Calculations with LDA in VASP are used to find, among 8 crystals that contain gallium, one whose shear modulus equals 21.01 GPa within 3.00 GPa. One candidate is calculated at a time. The table below lists, for each candidate, the mean nearest-neighbour distance obtained in earlier calculations.

```
candidate,mean nearest-neighbour distance (Å)
ScAl2GaO6 (R3),1.89
GaB2PN2 (I-4m2),1.76
GaIn3SbP3 (R3m),2.47
LuAl2GaO6 (R3),1.91
ScAl4GaN6 (P3m1),1.90
LiGa2Rh (Heusler),2.57
GaAlN2 (P-4m2),1.90
Ga2Au (antifluorite),2.61
```

Earlier results for crystals that contain gallium show that those with a larger mean nearest-neighbour distance mostly have a lower shear modulus. This guides the choice of the next candidate.

1. The first calculation, for LuAl2GaO6, yields 98.35 GPa.
2. To bring the result down, a crystal with a larger mean nearest-neighbour distance is chosen, namely GaIn3SbP3 at 2.47 Å, and it yields 31.83 GPa.
3. On a straight line through the last two points, the target corresponds to a mean nearest-neighbour distance of approximately 2.56 Å. The nearest remaining crystal, LiGa2Rh (2.57 Å), gives 43.09 GPa.
4. The result for LiGa2Rh does not follow the rule of thumb and lies further from the target. The mean nearest-neighbour distance alone is thus an incomplete guide. As the result exceeds the target, the next candidate should have a larger mean nearest-neighbour distance. Ga2Au, with 2.61 Å, yields 19.67 GPa.

As the result falls within the tolerance, this crystal is the one the search was for.